Among 14 crystals of three elements, we seek one whose volume per atom is 16.7 Å³, to within 0.7 Å³. Runs in VASP 6.6.1 with LDA give the volume per atom candidate by candidate. For every candidate, the mean atomic mass is known in advance:

```
candidate,structure,mean atomic mass (u)
Mg3SiTe,Pmmm,45.7
CaTiO3,cubic perovskite,27.2
Zr2SeS3,P3m1,59.6
GaIn2Sb3,I-4m2,110.8
Si3GeSn4,Pmm2,79.0
Ga4Sb3As,P-43m,89.9
YAl5N6,R3,25.7
Si3GeO8,Cmmm,23.7
Zn4PbSe5,Imm2,86.4
Zn4Se3S,P-43m,66.3
ZnCu2O4,I4_1/amd,36.6
HfZn2Ge,P4/mmm,95.5
MgCo2S4,spinel,38.6
Fe4Si3Pb,R3,64.4
```

For crystals of three elements, earlier results link a higher mean atomic mass to a larger volume per atom in most cases. The search uses this to pick candidates. The search begins with Ga4Sb3As, whose volume per atom is 26.3 Å³. The result exceeds the target. We move to a lower mean atomic mass and pick Mg3SiTe (45.7 u), which gives 25.8 Å³. That is too high, so the next candidate has a lower mean atomic mass: Si3GeO8, at 23.7 u. It gives 8.1 Å³. By a straight line through the last two results, the target lies near a mean atomic mass of 34.4 u. Closest among those left is ZnCu2O4 with 36.6 u, and it gives 10.4 Å³. The result stays under the target. The next candidate, MgCo2S4, has a higher mean atomic mass (38.6 u) and gives 15.8 Å³. The search ends without a match. The results so far and the search rule place the wanted crystal at a mean atomic mass between 38.6 u and 45.7 u, but no untried candidate falls in that range. The closest result is that of MgCo2S4, at 15.8 Å³.